The question for YN (rock salt) is at which thickness of a film with (001) faces its mean nearest-neighbour distance reaches 2.3926 Å, within 0.0020 Å. We answer it with r2SCAN calculations in VASP. The calculations can be done at 7.4, 12.3, 17.2 and 22.1 Å and at no other settings.

The first run, at 7.4 Å, gives 2.3714 Å. The first run already used the setting at the end of the range, and its value came out too low. Only settings on one side remain, so the next run used 12.3 Å, which gave 2.3747 Å.

The change went the right way but fell short. Moving on to 17.2 Å gives 2.3932 Å. The value is within the tolerance, and we stopped the search at this point, after three runs in total.